At which biaxial strain in the (001) plane does the strain normal to the plane of VC (rock salt) come to 1.0 %, within 0.1 %? Calculations with r2SCAN in VASP answer this. Runs are possible at -2, -1, +1 and +2 % only.

The search begins at +1 %, which yields -0.4 %.

So far the result is too low, and a crystal that is stretched in a plane usually gets thinner across it. The next run therefore uses -2 % and yields 0.9 %. This meets the target of 1.0 % within the tolerance, so no further run follows.